## Screening crystals of space group P1 by transverse speed of sound

Our target is a transverse speed of sound of 3.00 km/s, with a tolerance of 0.07 km/s, somewhere among 15 crystals of space group P1. We calculate the candidates one by one with MACE-MPA-0 in MACE.

Each candidate's mean atomic mass is known in advance. The values are:

\begin{tabular}{lr}
\hline
candidate & mean atomic mass (u) \\
\hline
ScAlB2N4 & 18.7 \\
MgGeSbAs & 73.4 \\
Zn4AsPH2O10 & 29.4 \\
ZrHf2SnO8 & 57.9 \\
Si2GePbN4O2 & 42.4 \\
GaInAg2TeSe3 & 95.6 \\
Na7LiB4O10 & 16.9 \\
Ru3OsGeSn3 & 115.3 \\
Y2TaNbO8 & 48.3 \\
Na2Ga2SiGe3O12 & 31.2 \\
Ti3GeN4O2 & 30.4 \\
RuOs3GeSn3 & 137.6 \\
In4AsPO10 & 45.3 \\
CdSiGeSnO7 & 40.3 \\
BaSrCd2As4O14 & 44.2 \\
\hline
\end{tabular}

Among crystals of space group P1, a higher mean atomic mass has mostly gone with a lower transverse speed of sound in earlier results, and the search uses this to choose the next candidate.

First up is ScAlB2N4, with a result of 4.20 km/s. Since the value is too high, we pick MgGeSbAs, whose mean atomic mass is higher at 73.4 u. The calculation gives 1.48 km/s. From a straight line through the last two points, the target should lie near a mean atomic mass of 42.8 u. Among the remaining candidates, Si2GePbN4O2 (42.4 u) is closest, and it yields 3.00 km/s. This is the crystal the search was looking for.